Among 13 crystals of space group R-3 that contain oxygen, I looked for one with a density of 6.94 g/cm³, give or take 0.10 g/cm³. Each candidate was calculated separately with SevenNet-l3i5 in SevenNet 0.13.0. Here are the candidates with their known mean atomic mass:

| candidate | mean atomic mass (u) |
|---|---|
| La2HfPbO6 | 76 |
| La2CuSnO6 | 56 |
| Pr2TiAlO6 | 45 |
| Ca2LaRuO6 | 42 |
| La2ZrPbO6 | 67 |
| TaNbH2O6 | 37 |
| SnPbBi2O6 | 84 |
| NbCu2BiO6 | 52 |
| La2TiPbO6 | 63 |
| SrHfO3 | 63 |
| La2TiFeO6 | 48 |
| MgGeO3 | 29 |
| WSe3O12 | 38 |

What helps here is that, in earlier results for crystals of space group R-3 that contain oxygen, a higher mean atomic mass has mostly come with a higher density. So the mean atomic mass can guide which one to check. The first candidate is Pr2TiAlO6, and its density comes out at 6.46 g/cm³. Too low. Moving to a higher mean atomic mass, the next candidate is La2CuSnO6 (56 u), which gives 6.92 g/cm³. It's within the tolerance, so this is the one. Total: two runs.